Calculations with B3LYP+D3(BJ) in the unnamed code are used to locate the biaxial strain in the (001) plane at which Ba2HfTiO6 (Pmm2) has a band gap of 4.42 eV, within 0.02 eV. The geometries had been optimized with PBEsol prior to the calculations reported here. Calculations are available only at -2, -1, 0, +1 and +2 %.

The search starts at +1 %, where the result is 4.16 eV. The value falls short of the target, but one run alone does not reveal the direction to go. A second run at 0 % gives 4.23 eV. A straight line through the last two runs reaches the target at about -2.7 %. The nearest available setting is -2 %, which gives 4.43 eV. The result is close enough to 4.42 eV to lie within the tolerance, so the search stops here.

Every run mentioned above appears in the following table, ordered as the runs were carried out.

```
strain (%)  band gap (eV)
1                    4.16
0                    4.23
-2                   4.43
```